### Target pressure for GaSb (zinc blende), varying the volume per atom

This search looks for the volume per atom that brings the pressure of GaSb (zinc blende) to 0.3 GPa, within 0.3 GPa, using revPBE+D4 in the unnamed plane-wave code. We can run at 27.683, 28.5, 28.813, 29.378 and 30.342 Å³, nothing in between.

Starting at 30.342 Å³: -3.1 GPa. Current result too low, and a smaller volume means a higher pressure, so the search moves to 29.378 Å³. Result: -1.7 GPa. Following a straight line through the last two runs, about 28.00 Å³ should hit the target. At 27.683 Å³, the nearest setting available, the result is 1.2 GPa. Drawing a straight line through the last two results puts the target near 28.21 Å³. Next run at 28.5 Å³, the nearest available, gives -0.4 GPa. The target of 0.3 GPa is bracketed by 27.683 Å³ and 28.5 Å³, adjacent settings whose results both fall outside the tolerance. The nearer one is 28.5 Å³ (-0.4 GPa). By straight-line interpolation the target would be reached at about 28.14 Å³.